This section describes a search over 12 crystals that contain caesium. The target is a bulk modulus of 37.1 GPa, with a tolerance of 1.0 GPa, and each bulk modulus is computed with PBEsol in VASP, one candidate at a time.

For each candidate, the mean nearest-neighbour distance from earlier calculations is listed here.

```
candidate           structure  mean nearest-neighbour distance (Å)
CsTlICl                  P4mm                                 3.18
CsPbCl3      cubic perovskite                                 3.04
Cs2AgBiI5Br              I4mm                                 3.13
Cs3Rb                   Fm-3m                                 5.10
CsRb3                   Fm-3m                                 4.91
CsZn4Sb2As             P4/mmm                                 2.81
CsLi3F4                 Pm-3m                                 2.55
Cs2NaF3                 P-3m1                                 2.72
Cs2TeI6                 Fm-3m                                 3.19
CsSrF3       cubic perovskite                                 2.57
Cs2PtS2                  Immm                                 2.81
Cs4BrCl3                Im-3m                                 3.57
```

In crystals that contain caesium, as earlier results show, the bulk modulus mostly decreases as the mean nearest-neighbour distance becomes larger. This served as our guide in the search.

First we calculate Cs2AgBiI5Br and obtain 23.0 GPa. The last result falls short, so we go to CsLi3F4, where the mean nearest-neighbour distance is smaller (2.55 Å). The calculation gives 38.0 GPa. This is within the tolerance of the target value, so this crystal is the one we wanted and no further candidates need to be checked.